We look for the crystal among 12 crystals that contain boron whose mean nearest-neighbour distance is 2.215 Å, within 0.020 Å, and calculate the mean nearest-neighbour distance of one candidate at a time with r2SCAN in VASP.

The table below lists the mean atomic mass of each candidate, which is already known.

```
candidate,mean atomic mass (u)
Al2InBSb2As2 (Amm2),71.62
NaBBr4 (Cmcm),58.90
ZrBeB (P-6m2),37.02
CrBC (P-6m2),24.94
Al2BSb3 (I-4m2),71.68
InBSbP (Pmm2),69.59
GaBPN (P3m1),31.38
Hf4BC3 (Pm-3m),95.10
Y3Sc2BN6 (P2/m),37.62
LuRh3B (Pm-3m),98.90
AlBSbAs (Pm),58.62
B3As2N (Imm2),32.71
```

For crystals that contain boron, earlier results link a higher mean atomic mass to a larger mean nearest-neighbour distance in most cases, and the search relies on this link. For the first candidate, CrBC, the calculation gives 1.830 Å. That is too low, so the next candidate has a higher mean atomic mass: NaBBr4, at 58.90 u. It gives 2.187 Å. The value lies below the target, and InBSbP, with a higher mean atomic mass of 69.59 u, comes next. The calculation yields 2.211 Å. With this result, the search has found the crystal it looks for.